**Shear modulus screening across crystals of space group P-3m1 that contain selenium**

Target: a shear modulus of 14.3 GPa, within 0.8 GPa, among 13 crystals of space group P-3m1 that contain selenium. Each candidate is calculated separately with PET-OMat-S+D3(BJ) in UPET 0.3.1. Earlier calculations give the following values of the volume per atom for the candidates.

| candidate | volume per atom (Å³) |
|---|---|
| In2Se2S | 24.39 |
| SnSeS | 24.08 |
| Ga2TeSe | 27.27 |
| Hf5Se2S8 | 22.04 |
| Mg2In2Te2Se3 | 27.70 |
| ZrHf3Se8 | 24.29 |
| MoSeS | 18.58 |
| CaMg2Se3 | 21.66 |
| Mo2TeSe3 | 20.86 |
| W2Te3Se | 23.27 |
| Sc2SeS2 | 26.89 |
| HfSeS | 22.89 |
| Bi3TeSe2 | 30.69 |

Among crystals of space group P-3m1 that contain selenium, a larger volume per atom mostly goes with a lower shear modulus, according to earlier results. The choice of the next candidate follows this trend. The first candidate is ZrHf3Se8. Its shear modulus comes out as 28.8 GPa. The result is too high. Mg2In2Te2Se3, with a larger volume per atom of 27.70 Å³, follows and gives 18.2 GPa. This is too high, so a crystal with a larger volume per atom is next: Bi3TeSe2, with a volume per atom of 30.69 Å³. It gives 14.7 GPa. This meets the target within the tolerance, and the search among the crystals ends here.